### Search for the biaxial strain in the (100) plane that gives CoNiGe2 (Pmc2_1) a target mean nearest-neighbour distance

At which biaxial strain in the (100) plane does CoNiGe2 (Pmc2_1) have a mean nearest-neighbour distance of 2.328 Å? A deviation of up to 0.001 Å is accepted. The search uses r2SCAN calculations run in the unnamed code. Runs are possible only at the following settings: -2, -1, 0, +1 and +2 %.

The first setting is -2 %. It yields 2.305 Å. The current value is too low. It is known that stretching a crystal usually moves its atoms apart. The next setting is chosen on that basis. The run uses 0 %. It gives 2.318 Å. The last two results define a straight line. It meets the target near +1.5 %. The next run is at +2 %, the nearest available setting, and gives 2.328 Å. This lies within the tolerance. The search ends after three runs.